### Effect of biaxial strain in the (001) plane on the density of Pd (fcc)

The target is a density of 11.547 g/cm³ for Pd (fcc), within 0.009 g/cm³. To find the biaxial strain in the (001) plane that gives it, runs with PW91 in SIESTA were made. At present, runs can be set up at -3, -2, -1 and 0 % only.

A first run at -1 % results in 11.591 g/cm³. It is known that stretching a crystal usually lowers its density. As the current value is too high, the next setting is 0 %, and it gives 11.543 g/cm³.

With this, the search is complete after two runs. For exactly 11.547 g/cm³, interpolation between the runs suggests a setting of about -0.08 %.